# Setting the surface energy of WO2 (rutile) by varying the thickness of a film with (100) faces

The surface energy of WO2 (rutile) depends on the thickness of a film with (100) faces. Runs with PBE in GPAW 26.7.0 are used to find where it comes to 1.695 J/m², within 0.010 J/m². Runs can only be done at 5, 7.5, 10 and 12.5 Å. Nothing in between is available.

A first run at 7.5 Å gives a value of 1.547 J/m². The value is below the target. To find the direction, a second run is made at 12.5 Å, giving 1.462 J/m².

The value moved away from the target. Turning to the other side, at 5 Å, gives 1.700 J/m². This lies within the tolerance, and the search ends.